I wanted to find which of 9 crystals that contain vanadium has a mean nearest-neighbour distance of 2.1132 Å, within 0.0300 Å, calculating the mean nearest-neighbour distance for one candidate at a time with PBE in Quantum ESPRESSO.

Below, each candidate is shown with its mean atomic mass, known in advance.

| candidate | mean atomic mass (u) |
|---|---|
| VPO4 (I-4) | 24.32 |
| VWCN (R3m) | 65.20 |
| VW4Si10 (I4/mmm) | 71.14 |
| VCrO4 (Imma) | 27.82 |
| Hf2VCN2 (P3m1) | 74.66 |
| VWAsC (R3m) | 80.43 |
| YVSe2O2 (P-4m2) | 54.96 |
| VMoS5 (I4mm) | 43.88 |
| VMoAs2 (P3m1) | 74.18 |

Earlier results for crystals that contain vanadium show that those with a higher mean atomic mass mostly have a larger mean nearest-neighbour distance. I use this to guide the choice.

I began with VMoAs2, whose mean nearest-neighbour distance I calculated as 2.5200 Å. To bring the value down, I picked VMoS5, with a lower mean atomic mass (43.88 u), and got 2.2148 Å. A straight line through the last two results puts the target at a mean atomic mass of about 33.79 u. Of the remaining candidates, VCrO4 comes nearest (27.82 u), and it gave 1.7727 Å. I stopped after three runs without finding the crystal. Given the search rule and my results, its mean atomic mass should lie between 27.82 u and 43.88 u, and every untried candidate falls outside that range. The best I reached was 2.2148 Å for VMoS5.